**Finding the thickness of a film with (111) faces at which Rb2Se (antifluorite) reaches the wanted minimum direct gap**

The question was what thickness of a film with (111) faces brings the minimum direct gap of Rb2Se (antifluorite) to 1.857 eV, give or take 0.005 eV. I searched for the answer with PBE+D3(BJ) in CP2K 2026.2. I can't choose the setting freely. The runs can be done at 4.6, 9.2, 13.8 and 18.4 Å and at no other values.

I began with 18.4 Å, which gave 1.895 eV. The value from my first run was too high, and that run had used the last setting available in that direction. That left one side only, so I tried 13.8 Å and got 1.880 eV.

Still not far enough, so I pushed on to 9.2 Å, which gave 1.857 eV. This meets the target of 1.857 eV within the tolerance, and I ended the search after three runs.